# Selecting a crystal by volume per atom from crystals of space group P4mm

Which of 8 crystals of space group P4mm comes to a volume per atom of 62.16 Å³, within 0.20 Å³? Calculations with PBE in VASP 6.6.1, made one candidate at a time, answer this. The candidates and their known mean atomic masses are as follows.

| candidate | mean atomic mass (u) |
|---|---|
| Ta3BN3 | 85.1 |
| Ca2Al2O | 30.0 |
| Ca4B3 | 27.5 |
| Be3S5 | 23.4 |
| Cs3PtSi | 124.4 |
| AlGa2Sb3 | 88.6 |
| Ga2SnSe3 | 82.5 |
| In3Se | 105.9 |

Among crystals of space group P4mm, a higher mean atomic mass has mostly gone with a larger volume per atom in earlier results. This guided the choice of candidates.

I began with Be3S5, which gave 22.40 Å³.

This is too low, so I turned to a crystal with a higher mean atomic mass: Cs3PtSi, whose mean atomic mass is 124.4 u. It gave 62.16 Å³.

That places the crystal within the tolerance, and the search among the candidates ended there.